## Selecting from crystals of space group Fm-3m that contain fluorine by minimum direct gap

We search 8 crystals of space group Fm-3m that contain fluorine for one with a minimum direct gap of 6.033 eV to within 0.200 eV. Candidates are calculated one after another using PBE in SIESTA. The calculations start from structures that had been relaxed with PBEsol. The mean atomic mass of each candidate is already known and is listed below.

| candidate | mean atomic mass (u) |
|---|---|
| InTl2BiF6 | 85 |
| Cs2NaGaF6 | 47 |
| Cs2NaInF6 | 52 |
| ScInTl2F6 | 68 |
| Cs2NaScF6 | 45 |
| GaInTl2F6 | 71 |
| Cs2NiF6 | 49 |
| Cs2PdF6 | 54 |

Among crystals of space group Fm-3m that contain fluorine, a higher mean atomic mass has mostly gone together with a smaller minimum direct gap in earlier results, and the choice of candidates is guided by this. We start with GaInTl2F6, which gives 2.108 eV. With the result below the target, we continue with Cs2NaGaF6, whose mean atomic mass is lower at 47 u. It gives 6.161 eV. No further crystals need to be examined, since this one meets the target within the tolerance.